# Strain along [100] under uniaxial stress required for a given maximum atomic spin moment of HfVSe4 (Cmmm)

This entry determines the strain along [100] under uniaxial stress at which the maximum atomic spin moment of HfVSe4 (Cmmm) reaches 1.043 μB, within 0.009 μB, using PBEsol calculations in Quantum ESPRESSO. Of all possible settings, only 0, +1, +2 and +3 % are covered by calculations.

Starting at 0 % yields 1.219 μB. Too high a value at the very first setting, which lies at one end of the range, leaves settings on one side only. Of these, +1 % is tried next and gives 1.180 μB. Moving further in the same direction, to +2 %, gives 1.106 μB. On a straight line through the previous two results the target falls at about +2.9 %. Running at +3 %, the nearest setting, gives 1.042 μB. That result meets the target of 1.043 μB within the tolerance, so no further runs are needed.

Listed in order of execution, the runs are as follows.

\begin{tabular}{lr}
\hline
strain (\%) & max. spin moment of an atom (μB) \\
\hline
0 & 1.219 \\
1 & 1.180 \\
2 & 1.106 \\
3 & 1.042 \\
\hline
\end{tabular}